## Search of crystals that contain zinc for a set value of band gap

This section records a search among 11 crystals that contain zinc for one with a band gap of 1.75 eV, with a tolerance of 0.09 eV. Candidates are calculated one after another with PBE using GPAW. The table below gives the mean nearest-neighbour distance of each candidate, taken from earlier calculations.

```
candidate	structure	mean nearest-neighbour distance (Å)
Zn2As2O7	C2/m	1.7767
Ti3Zn	Pmm2	2.8120
ZnCuTe2	Pmc2_1	2.5841
CaZnH4	Cmmm	1.8774
ZnS	P4_2/mnm	2.3314
ZnCd2Se3	P3m1	2.5772
ZnNiRuSn	P4mm	2.6549
Zn4TeSe3	Cm	2.4978
Zn2TeS	P4/mmm	2.7351
Zn3BeS4	P3m1	2.2645
Zn2CdTe2Se	P3m1	2.6134
```

In earlier results for crystals that contain zinc, a smaller band gap was mostly found where the mean nearest-neighbour distance was larger. This relation, limited to crystals that contain zinc, is used to select candidates.

Beginning with ZnCuTe2, the result is 0.00 eV.

This is too low, so the next candidate has a smaller mean nearest-neighbour distance: CaZnH4, with 1.8774 Å. It gives 0.00 eV.

Too low, so the search moves to a smaller mean nearest-neighbour distance. Zn2As2O7, at 1.7767 Å, yields 1.78 eV.

This is the crystal sought, as its value is close enough to 1.75 eV.